# The strain along [110] under uniaxial stress at which CdSe (zinc blende) reaches the uniaxial stress I was after

My question here is simple: what strain along [110] under uniaxial stress brings the uniaxial stress of CdSe (zinc blende) to 1.002 GPa, give or take 0.100 GPa? To find out, I ran HSE06 calculations in the unnamed plane-wave code. I could only run the calculations at -3, -1.5, +1.5 and +3 %, so the answer has to come from those settings.

The first calculation, at −1.5 %, comes out at −0.713 GPa.

So far the value was too low. It is well established that more stretching needs more tensile stress, so the next setting to try was +1.5 %, and it gave 0.691 GPa.

Still not there, although the trend is right. A step further, to +3 %, gives 1.357 GPa.

No available setting meets the target of 1.002 GPa within the tolerance. It sits between the results for +1.5 % and +3 %, which are neighbours, and the nearer one is +1.5 % at 0.691 GPa. Interpolating linearly between the two puts the target at about +2.2 %.

For completeness, here are all the runs described above, in the order I made them.

| strain (%) | uniaxial stress (GPa) |
|---|---|
| −1.5 | −0.713 |
| 1.5 | 0.691 |
| 3 | 1.357 |